Which crystal, of 14 crystals that contain indium, reaches a maximum zone-centre phonon frequency without LO shift of 178.8 cm⁻¹, within 20.0 cm⁻¹? Candidates are calculated singly with LDA in SIESTA.

Below is the volume per atom for each candidate, as found in earlier calculations.

| candidate | structure | volume per atom (Å³) |
|---|---|---|
| InSe | rock salt | 24.49 |
| MgIn2O4 | spinel | 12.67 |
| Al2GaInP4 | P3m1 | 21.28 |
| In2SeS | C2/m | 23.37 |
| BaInP | P6_3/mmc | 27.85 |
| LiIn3P2Te2 | P-4m2 | 27.81 |
| NbInS4 | R-3m | 19.42 |
| InSe | P6_3/mmc | 28.43 |
| InPbTe | R-3m | 36.22 |
| Ti3In | Cu3Au type | 16.87 |
| In4Sb3P | P-43m | 31.46 |
| InBPN | R3m | 13.59 |
| ScIn3C3 | P-6m2 | 17.19 |
| InAgAu3 | P3m1 | 19.42 |

Among crystals that contain indium, a larger volume per atom has mostly gone with a lower maximum zone-centre phonon frequency without LO shift in earlier results. The choice follows this trend.

1. The search starts with BaInP, which gives 233.6 cm⁻¹.
2. The last result is too high. A larger volume per atom points to InSe (P6_3/mmc) (28.43 Å³), which gives 235.8 cm⁻¹.
3. Contrary to the guide, InSe (P6_3/mmc) moves the result away from the target. Other factors besides the volume per atom matter here. The search continues. Since the value is too high, In4Sb3P is tried next for its larger volume per atom of 31.46 Å³. It gives 283.6 cm⁻¹.
4. The result of In4Sb3P is further from the target, not closer. So more than the volume per atom is at work. The search goes on. Since the value is too high, InPbTe is tried next for its larger volume per atom of 36.22 Å³. It gives 174.8 cm⁻¹.

A match. Search finished after four runs.